Among 9 crystals of three elements, one with a minimum direct gap of 3.447 eV, within 0.100 eV, is sought. The minimum direct gap is obtained with optB86b-vdW in VASP, one candidate per run. The crystal structures were relaxed with LDA before these calculations. Each candidate's mean atomic mass is known beforehand and is given in the table below.

| candidate | mean atomic mass (u) |
|---|---|
| ZrTi3O8 (C2/m) | 30.2 |
| Ru4Si3Ge (R3) | 70.1 |
| LiNbO3 (R3c) | 29.6 |
| Cd2HgF6 (Immm) | 59.9 |
| Cd2HgCl6 (Immm) | 70.9 |
| Si14GeSn (P-42m) | 36.5 |
| CaBe2As2 (P-3m1) | 41.6 |
| Os4Si3Ge (R3) | 114.7 |
| ZrSi5N8 (I-4) | 24.6 |

The candidates are crystals of three elements. For such crystals of three elements, earlier results link a higher mean atomic mass with a smaller minimum direct gap in most cases. The choice relies on this link.

1. The first candidate is Os4Si3Ge, with a minimum direct gap of 0.536 eV.
2. To bring the value up, CaBe2As2 is calculated next, with a lower mean atomic mass of 41.6 u. It yields 1.366 eV.
3. Below target. Next is ZrSi5N8, chosen for its lower mean atomic mass (24.6 u), with the result 3.485 eV.

With this result the target of 3.447 eV is met, and the search stops after three runs.